# Which of the crystals of space group Pm that contain selenium came closest to the wanted formation energy

Which of 10 crystals of space group Pm that contain selenium had a formation energy of −0.22 eV/atom, within 0.03 eV/atom? To find out, we calculated the formation energy of one candidate at a time, using PBE+D3(BJ) in the unnamed code. Earlier calculations had given us the volume per atom for each candidate. The table below lists them.

```
candidate	volume per atom (Å³)
Hf3WSe3S5	21.260
NbMo3Se2S6	18.157
ZrSnSe2S2	24.051
Zr4Se3S5	22.876
ZrTiTeSe3	23.571
Bi2Sb2Te5Se	31.712
Hf2WMoSe3S5	20.151
Sc3SbTe3Se3	26.933
Bi4Se5S	27.807
Bi4SeS5	25.957
```

Our choice was guided by earlier results for crystals of space group Pm that contain selenium. In those, a larger volume per atom had mostly come with a higher formation energy.

Our first calculation was for Bi4Se5S, which gave −0.41 eV/atom.

Since the value was too low, the next candidate needed a larger volume per atom. We took Bi2Sb2Te5Se (31.712 Å³), which gave −0.20 eV/atom.

Since this matched the target of −0.22 eV/atom closely enough, we had found the crystal we wanted.